Target: density of 8.590 g/cm³ ± 0.200 g/cm³ among 11 crystals that contain silver. Candidates are calculated one by one with r2SCAN in VASP.

The mean atomic mass is already known for every candidate:

| candidate | mean atomic mass (u) |
|---|---|
| Ga3Ag2 (P-3m1) | 84.98 |
| Ca3Ag8 (Im-3m) | 89.38 |
| NbVAg2O6 (Fm-3m) | 45.56 |
| Ag3SbO4 (P-43n) | 63.67 |
| Ag3BiS3 (R3c) | 89.82 |
| Sc2HfNbAg4 (Pmm2) | 99.10 |
| K3Ag3As2 (R-3m) | 73.84 |
| GaAg6Sb (Pmm2) | 104.84 |
| In4Ag3 (Amm2) | 111.84 |
| K4NbVAg2S8 (F222) | 48.28 |
| Al3Co2Ag (P2/m) | 51.11 |

The choice of candidates follows a trend seen earlier for crystals that contain silver. Those with a higher mean atomic mass mostly have a higher density. The first candidate is K4NbVAg2S8. Its density comes out as 2.961 g/cm³. Below target. Next is In4Ag3, with a higher mean atomic mass of 111.84 u: 8.521 g/cm³. This crystal matches the target within the tolerance, which ends the search after two runs.